For ZrHf2SiO8 (I-4m2), which biaxial strain in the (001) plane gives an effective hole mass of 2.826 mₑ within 0.040 mₑ? Calculations with r2SCAN in VASP 6.6.1 decide. The admissible settings are -1.5, -0.75, 0, +0.75 and +1.5 %, and no others.

The first run is at 0 % and gives 2.742 mₑ. Since the value is too low and one run cannot show the direction, the next run is at -0.75 %. It gives 2.636 mₑ. Estimate (straight line, last two runs): +0.59 %. Available setting closest to it: +0.75 %, with 2.951 mₑ. Between 0 % and +0.75 % there is no further setting, and the target of 2.826 mₑ lies between their results. Neither result is within the tolerance. The best available is 0 %, which gives 2.742 mₑ. Interpolating linearly gives an estimate of about +0.30 % for the target.

All runs described above are listed below in the order in which they were made.

| strain (%) | hole mass (mₑ) |
|---|---|
| 0 | 2.742 |
| -0.75 | 2.636 |
| 0.75 | 2.951 |